At which biaxial strain in the (100) plane the density of Sr2CaTi2O7 (I4mm) comes to 4.44 g/cm³, within 0.01 g/cm³, is settled here by calculations with PBE in VASP. Within this work, runs are possible at 0, +0.75, +1.5 and +2.25 % and at no other settings.

A first run is made at 0 % and gives 4.54 g/cm³. It is known that stretching a crystal usually lowers its density. With the present value too high, the next run therefore uses +1.5 %, which yields 4.44 g/cm³. Here the tolerance is met, and the search stops after two runs in total.